**Selection of a crystal by maximum zone-centre phonon frequency without LO shift from crystals of space group I-4m2**

The target was a maximum zone-centre phonon frequency without LO shift of 219.45 cm⁻¹, within 20.00 cm⁻¹, among 12 crystals of space group I-4m2. Calculations used PBE in the unnamed code, one candidate at a time.

For all candidates, the mean atomic mass was known beforehand:

```
candidate  mean atomic mass (u)
GeBiSbSe4                   103
KAlF4                        24
RbZn2AsSe                    74
Zn3TeS2                      65
Ga5BiSb4                    104
Si4Ge5Pb                     68
LuMnCoSi2                    69
In3As2P                      88
HfSi2GeO8                    36
KGaF4                        31
KInF4                        38
BeCd2Se2S                    71
```

The search drew on earlier results for crystals of space group I-4m2, in which a higher mean atomic mass mostly coincided with a lower maximum zone-centre phonon frequency without LO shift.

The first calculation, for HfSi2GeO8, returned 1024.41 cm⁻¹. Since the value exceeded the target, Ga5BiSb4 was chosen for its higher mean atomic mass of 104 u. Its result was 210.90 cm⁻¹. This was the crystal sought, and the search for 219.45 cm⁻¹ ended after two runs.